At which biaxial strain in the (0001) plane does the volume per atom of NiCu (R-3m) come to 11.57 Å³, within 0.03 Å³? The following runs with EAM in LAMMPS settle this. The available settings are -2, -1, 0, +1 and +2 %. Calculations at any other setting cannot be requested.

Our first setting is 0 %. The result is 11.41 Å³.

The current value is too low. Since stretching a crystal usually gives it more volume, the next setting has to lie on the side that corrects this, which is +1 %. It gives 11.57 Å³. The result is within the tolerance, which ends the search.